Target: an electron affinity of 2.298 eV within 0.020 eV, among 12 films that contain tellurium. Each candidate was calculated individually with LDA using CP2K.

The candidates and their band gaps, as obtained in earlier calculations, are as follows.

```
candidate         crystal structure                     film  band gap (eV)
Ge3TeSeS(010)                    Cm                    7.9 Å          0.769
Ga2Cu2Te3Se(110)                  –   8 Å, Se at the surface          0.970
Ge2TeS(010)                      Cm                    8.0 Å          0.777
Cd3TeSe2(10-10)                   –  11 Å, Te at the surface          0.730
Sc2GeTe2Se2(100)               Imm2                    8.3 Å          0.387
Sc2GeTe3Se(010)                Imm2                    8.7 Å          0.212
Hg2TeS(11-20)                   R3m                    4.4 Å          1.378
GeSnTeSe(11-20)                 R3m                    6.3 Å          0.399
Na2Te(111)             antifluorite                   12.3 Å          2.081
Sn3Te2Se(010)                  C2/m                   13.1 Å          0.388
Ge3Sn2Te5(11-20)                  –  10 Å, Sn at the surface          0.266
Ga2Cu2Te3S(110)                   –    8 Å, S at the surface          0.975
```

The choice of candidates relied on earlier results for films that contain tellurium, in which the electron affinity is mostly smaller where the band gap is larger.

For Sc2GeTe2Se2(100), the first candidate, the calculated electron affinity is 4.377 eV. This is above the target, so a crystal with a larger band gap was chosen next: Hg2TeS(11-20), whose band gap is 1.378 eV. It gives 3.977 eV. Too high. Moving to a larger band gap, the next candidate is Na2Te(111) (2.081 eV), which yields 2.308 eV. Na2Te(111) meets the target with 2.308 eV, after three runs.